## Finding the biaxial strain in the (100) plane that gives W3MoSe4S4 (Cm) a chosen in-plane stress

At which biaxial strain in the (100) plane does the in-plane stress of W3MoSe4S4 (Cm) reach -3.9 GPa, within 0.3 GPa? Calculations with SevenNet-l3i5+D3(BJ) in SevenNet answer this. Calculations are available only at the following settings: -1.6, -0.8, +0.8 and +1.6 %.

The first run, at +1.6 %, gives 2.9 GPa.
The value so far is too high. Since more stretching needs more tensile stress, the next setting should lie on the side this indicates, so we try -0.8 %. It gives -1.9 GPa.
Taking the last two runs and joining them with a straight line, we expect the target at roughly -1.80 %. The closest available setting, -1.6 %, gives -3.8 GPa.
With this, the target of -3.9 GPa is met within the tolerance, and the search is complete.